Goal: a maximum zone-centre phonon frequency without LO shift of 404 cm⁻¹, within 9 cm⁻¹. Candidates: 14 crystals that contain gadolinium. Method: PET-OMat-S in UPET 0.3.1, one candidate per run. For every candidate, the mean atomic mass is already available:

```
candidate	mean atomic mass (u)
GdNiSi (P4/nmm)	81
GdNi2Ge2 (I4/mmm)	84
GdZnHgPt (F-43m)	155
GdYN2 (P4/mmm)	69
GdFePt (Imma)	136
Gd2SeO2 (P-3m1)	85
GdCr2Ge2 (I4/mmm)	81
GdZn2AgPt2 (Imm2)	131
GdYN2 (P-6m2)	69
KGdRu2S6 (P4/mmm)	59
GdMgIr4 (F-43m)	158
GdFe2Ge2 (I4/mmm)	83
LaGdPt4 (F-43m)	179
GdTaP2Cl2 (R-3m)	79
```

We choose by mean atomic mass. For crystals that contain gadolinium, a higher mean atomic mass has mostly gone with a lower maximum zone-centre phonon frequency without LO shift.

GdZn2AgPt2 is calculated first. Its maximum zone-centre phonon frequency without LO shift is 255 cm⁻¹. This is too low, so we need a lower mean atomic mass. GdCr2Ge2 has 81 u. Its result is 291 cm⁻¹. The result is below the target. We pick a crystal with a lower mean atomic mass. This is KGdRu2S6, at 59 u. It gives 596 cm⁻¹. That is too high. So a crystal with a higher mean atomic mass is next: GdTaP2Cl2, with 79 u. It gives 361 cm⁻¹. Too low. Next is GdYN2 (P4/mmm), whose mean atomic mass is lower (69 u). The result is 398 cm⁻¹. This crystal matches the target. The search ends.